We sought the share of Cu replaced by Ag at which the lattice parameter c of CuScO2 (R-3m) reached 18.414 Å to within 0.070 Å, using PBEsol calculations in Quantum ESPRESSO. The search was limited to the settings for which runs were possible, namely 0, 25, 50, 75 and 100 %.

A first run at 50 % gave 17.693 Å. Too low, with no direction known from one run: the next run was at 0 % and gave 16.957 Å.

A linear estimate from the last two runs put the target near 99 %, so we ran at 100 %, the closest setting available. It gave 18.446 Å. It was within the tolerance, so the search stopped there.

The runs are listed below in the order in which they were done.

| share replaced (%) | c (Å) |
|---|---|
| 50 | 17.693 |
| 0 | 16.957 |
| 100 | 18.446 |